# VCoB2 (I-4m2): setting the volume per atom by changing the pressure

For VCoB2 (I-4m2), the pressure is changed until the volume per atom is 8.17 Å³, within 0.01 Å³. All runs are done with PBEsol in VASP. Only the values 0, 2.5, 5 and 7.5 GPa can be sampled in the calculations.

We start at 0 GPa. The result is 8.24 Å³. The last value was too high. It is known that pressure lowers the volume per atom. This points to 2.5 GPa as the next setting. The run gave 8.17 Å³. This result lies close enough to the target of 8.17 Å³. The search stops after two runs.